The question is which of 10 crystals of four elements has a minimum direct gap of 0.421 eV, within 0.100 eV. The minimum direct gap is calculated one candidate at a time with PBE in GPAW.

Earlier calculations give the formation energy for every candidate. The following table lists them.

| candidate | structure | formation energy (eV/atom) |
|---|---|---|
| LiGaAsI | R3m | -0.68 |
| SiGe4PbN8 | C2/m | 0.23 |
| Ba3SrNb2O9 | P-3m1 | -2.90 |
| NaZnHCl2 | Pmmm | -0.94 |
| Cs2LiLaI6 | Fm-3m | -1.63 |
| NaLiAg2Te2 | P-3m1 | -0.53 |
| K2Sn2SbAs | P3m1 | -0.36 |
| HfSiN2O | Cm | -1.69 |
| LaSc2BiO6 | I-42m | -2.84 |
| KScTi2O6 | I-42m | -2.84 |

Among crystals of four elements, a higher formation energy mostly goes with a smaller minimum direct gap. The search uses this rule to choose the next candidate. First, NaLiAg2Te2 is calculated. The result is 0.531 eV. The target is lower than this result. A candidate with a higher formation energy is therefore chosen. K2Sn2SbAs, at -0.36 eV/atom, gives 0.395 eV. This is the crystal that was looked for. No further candidates need to be checked.